Out of 16 crystals that contain indium, one with a band gap of 4.96 eV is sought, within 0.10 eV. Each candidate is calculated in turn with HSE03 in VASP. Relaxation of the structures was done earlier, using r2SCAN. For each candidate, the mean atomic mass is already available:

| candidate | mean atomic mass (u) |
|---|---|
| Ga3InN4 (P3m1) | 47.50 |
| YSc4InN6 (Cm) | 38.97 |
| InTe (NiAs type) | 121.21 |
| GaIn2BiP2 (P3m1) | 95.05 |
| In2S3 (Cc) | 65.16 |
| Ga3InS6 (P1) | 51.63 |
| InSe (NiAs type) | 96.90 |
| MgGaInO4 (Imma) | 38.98 |
| HfInIrRu (F-43m) | 146.65 |
| Nb6AlIn (Pm-3) | 87.40 |
| AlGaIn2P4 (R3m) | 56.28 |
| Al3Ga2InN6 (Cm) | 34.94 |
| Sc3InO6 (Cm) | 34.57 |
| Sc2AlInN4 (Pmm2) | 35.97 |
| Y2AlIn3N6 (Cm) | 52.77 |
| Al2GaInSb2P2 (Cm) | 68.00 |

In crystals that contain indium, as earlier results show, the band gap mostly falls as the mean atomic mass rises: a higher mean atomic mass goes with a smaller band gap. This guides the search.

1. The first candidate is MgGaInO4. Its band gap comes out as 3.65 eV.
2. Since the value is too low, Sc3InO6 is chosen next for its lower mean atomic mass, 34.57 u. It gives 4.93 eV.

That settles it: this is the crystal that was looked for.